## Screening crystals that contain tellurium for a target maximum zone-centre phonon frequency without LO shift

Among 13 crystals that contain tellurium, we look for one whose maximum zone-centre phonon frequency without LO shift lies within 7 cm⁻¹ of 762 cm⁻¹. The calculations use VASP at the PBE level, one candidate at a time.

Each candidate's mean atomic mass has already been determined and is shown in the following table.

```json
[
  {"candidate": "SnPbTe2", "structure": "R-3m", "mean atomic mass (u)": 145.28},
  {"candidate": "Ce2TeS2", "structure": "P-3m1", "mean atomic mass (u)": 94.39},
  {"candidate": "Mg4TeSe3", "structure": "R3m", "mean atomic mass (u)": 57.72},
  {"candidate": "GaCuTeSe", "structure": "P4/mmm", "mean atomic mass (u)": 84.96},
  {"candidate": "KLaMgTeO6", "structure": "F-43m", "mean atomic mass (u)": 42.59},
  {"candidate": "CoTe", "structure": "NiAs type", "mean atomic mass (u)": 93.27},
  {"candidate": "Cu3TeS3Cl", "structure": "R3m", "mean atomic mass (u)": 56.23},
  {"candidate": "CaZn2TeS2", "structure": "Imm2", "mean atomic mass (u)": 60.43},
  {"candidate": "Cd3TeSeS", "structure": "Cm", "mean atomic mass (u)": 95.98},
  {"candidate": "BiSb3Te5Se", "structure": "Cm", "mean atomic mass (u)": 129.12},
  {"candidate": "MgCdTe2", "structure": "P3m1", "mean atomic mass (u)": 97.98},
  {"candidate": "Cu2TeSe", "structure": "P-6m2", "mean atomic mass (u)": 83.42},
  {"candidate": "NiPdTeSe", "structure": "P3m1", "mean atomic mass (u)": 92.92}
]
```

Among crystals that contain tellurium, a higher mean atomic mass has mostly gone with a lower maximum zone-centre phonon frequency without LO shift in earlier results. The search uses this to decide which candidate to try.

We begin with SnPbTe2, which gives 105 cm⁻¹. Too low. The next choice is KLaMgTeO6, whose mean atomic mass of 42.59 u is lower, and it yields 761 cm⁻¹. With this result inside the tolerance, the crystal sought has been found.